The question addressed here is which of 15 crystals of space group P3m1 has a maximum zone-centre phonon frequency without LO shift of 475 cm⁻¹, within 10 cm⁻¹. The maximum zone-centre phonon frequency without LO shift is calculated with MACE-MPA-0 in MACE for one candidate at a time.

As a starting point, the table below collects the mean nearest-neighbour distance of each candidate, as obtained in earlier calculations.

```
candidate    mean nearest-neighbour distance (Å)
YInO3                                       2.24
Ga2SbP                                      2.46
Cd3TeSeS                                    2.67
Ta3Nb5N8                                    2.22
Al2Ga4As5P                                  2.46
Nb4Mo2C3N3                                  2.18
Ba3SrTaNbS9                                 2.60
V3Ge2Sn2C3                                  2.08
Zn2Cd4Se5S                                  2.57
GaInAs2                                     2.55
LaYSc2O6                                    2.23
LiInSe2                                     2.56
Cr3Re7                                      2.60
GaIn5As5P                                   2.62
Ti2CrCN2                                    2.06
```

Previous results for crystals of space group P3m1 suggest an opposing trend: where the mean nearest-neighbour distance is larger, the maximum zone-centre phonon frequency without LO shift is mostly lower, and the search draws on this. The search begins with Cr3Re7, whose maximum zone-centre phonon frequency without LO shift comes out as 215 cm⁻¹. Since this is too low, a crystal with a smaller mean nearest-neighbour distance is taken next: Nb4Mo2C3N3, with a mean nearest-neighbour distance of 2.18 Å, which gives 544 cm⁻¹. A linear estimate based on the last two results suggests a mean nearest-neighbour distance of about 2.27 Å. Of the remaining crystals, YInO3 (2.24 Å) lies nearest to this, and its result is 478 cm⁻¹. It follows that this is the crystal being looked for, found after three runs.